### Target mean nearest-neighbour distance of TaVO4 (Cmmm): determination of the biaxial strain in the (001) plane

The biaxial strain in the (001) plane is sought at which TaVO4 (Cmmm) has a mean nearest-neighbour distance of 2.0044 Å within 0.0010 Å. Each run is a MACE-MPA-0 calculation in MACE 0.3.16. Settings other than -0.8, 0, +0.8 and +1.6 % are not available.

A first run at 0 % yields 2.0016 Å.

So far the value is too low, and stretching a crystal usually moves its atoms apart. This points to +1.6 %, which gives 2.0126 Å.

The target lies between the results at 0 % and +1.6 %, so the next run is at +0.8 %, between them. It gives 2.0070 Å.

Between the neighbouring settings 0 % and +0.8 %, the results pass the target 2.0044 Å without either coming within the tolerance. Setting +0.8 % comes closest, with 2.0070 Å. By linear interpolation the target would be reached at about +0.41 %.